**Searching films that contain germanium for a wanted ionisation energy**

The goal is to find, among 10 films that contain germanium, one with an ionisation energy of 4.45 eV to within 0.20 eV. We compute the ionisation energy candidate by candidate, using LDA in GPAW 26.7.0. One thing to keep in mind is that the structures were relaxed beforehand with a different method, r2SCAN.

We can write down the band gap for each candidate, since earlier calculations already give it:

| candidate | crystal structure | film | band gap (eV) |
|---|---|---|---|
| Si3Ge4C(11-20) | P3m1 | 3.7 Å | 0.72 |
| Si6GeC(010) | Cm | 3.7 Å | 0.68 |
| MgGeO2(001) | Pnma | 10.1 Å | 1.74 |
| AlGeP(11-20) | P3m1 | 7.8 Å | 0.55 |
| Ge2Sb2Te5(010) | Cm | 12.0 Å | 0.50 |
| SiGeO4(100) | P2_1 | 4.3 Å | 4.22 |
| GeSn2Te2Se(11-20) | P3m1 | 6.4 Å | 0.70 |
| SiGe5(010) | Imm2 | 12.1 Å, H-capped | 0.73 |
| GeO2(100) | rutile | 4.4 Å | 2.63 |
| SiGe(110) | zinc blende | 4.0 Å, H-capped | 2.18 |

Earlier results for films that contain germanium show that those with a larger band gap mostly have a higher ionisation energy, so we use that to choose. Our first calculation is for SiGeO4(100), which comes to 8.61 eV. The value is too high. A crystal with a smaller band gap is taken next, SiGe5(010) (0.73 eV), and gives 4.32 eV. So the search is over, since this crystal is the one being looked for.